The search covers 10 crystals of space group R-3m. The goal is a lattice thermal conductivity at 300 K of 3.2 W/(m K), within 0.5 W/(m K). One by one, candidates get a PBEsol calculation in Quantum ESPRESSO. Earlier calculations supply one number per candidate: its Debye temperature. The table gives these numbers.

| candidate | elastic Debye temperature (K) |
|---|---|
| NaTlO2 | 320 |
| KTlO2 | 286 |
| CuScO2 | 459 |
| NaInO2 | 459 |
| Al2CO | 938 |
| Sr2IN | 263 |
| CdGeN2 | 480 |
| RbLaSe2 | 210 |
| RbTlO2 | 251 |
| RbLaS2 | 256 |

Earlier results give a useful hint, at least for crystals of space group R-3m. The Debye temperatures and lattice thermal conductivities at 300 K mostly move together. So a candidate with a higher Debye temperature likely has a higher lattice thermal conductivity at 300 K.

1. The search begins with RbLaSe2. The calculation gives 2.5 W/(m K).
2. The result is below the target. We turn to a crystal with a higher Debye temperature: RbLaS2, at 256 K. Its result is 3.1 W/(m K).

That is close enough to 3.2 W/(m K). The search among the crystals ends here.